Goal: pick, from 10 crystals with the rock-salt structure, a crystal with a band gap of 10.400 eV within 0.200 eV. The band gap comes from GLLB-SC runs in GPAW, one candidate at a time. The crystal structures come from an earlier relaxation with PBE.

Each candidate's mean atomic mass is already known and appears below.

| candidate | mean atomic mass (u) |
|---|---|
| MgSe | 52 |
| KH | 20 |
| MgTe | 76 |
| PbSe | 143 |
| BaSe | 108 |
| SrTe | 108 |
| MgS | 28 |
| SrO | 52 |
| LiCl | 21 |
| ZnO | 41 |

Earlier results show a trend within crystals with the rock-salt structure. A higher mean atomic mass mostly comes with a smaller band gap, which points to the next candidate.

The first calculation, for SrTe, returns a band gap of 3.563 eV.

The value undershoots, so we select LiCl, whose mean atomic mass of 21 u is lower. This gives 10.376 eV.

That result matches the target within the tolerance, and this crystal is the one the search looks for.